We seek the biaxial strain in the (001) plane at which NaFe4Sb12 (Im-3) has a density of 6.93 g/cm³, to within 0.02 g/cm³. The answer comes from PBE calculations run in VASP 6.6.1. No settings other than 0, +1.5, +3 and +4.5 % can be run.

The search begins at +4.5 %, which yields 6.78 g/cm³. The value so far is too low. It is known that stretching a crystal usually lowers its density. The next run therefore uses +3 %, which gives 6.94 g/cm³.

This lies within the tolerance of the target, and the search ends. An interpolation between the runs places the exact value of 6.93 g/cm³ near +3.09 %.